To determine the biaxial strain in the (111) plane that gives CuI (zinc blende) a volume per atom of 25.53 Å³ (within 0.03 Å³), I performed calculations with PBEsol in VASP 6.6.1. The available data are limited to the settings -2.25, -1.5, -0.75 and 0 %.

A first calculation at 0 % yields 26.23 Å³. The value so far is too high. Since stretching a crystal usually gives it more volume, I move to -0.75 %, which gives 26.00 Å³.

From the last two runs, a linear estimate puts the target at roughly -2.28 %. At -2.25 %, the nearest available setting, the result is 25.55 Å³. With this result inside the tolerance, no further runs are needed. The search took three runs.

For reference, I collect every run from this section in the following table, in the order in which they were carried out.

```
strain (%)  volume per atom (Å³)
0                          26.23
-0.75                      26.00
-2.25                      25.55
```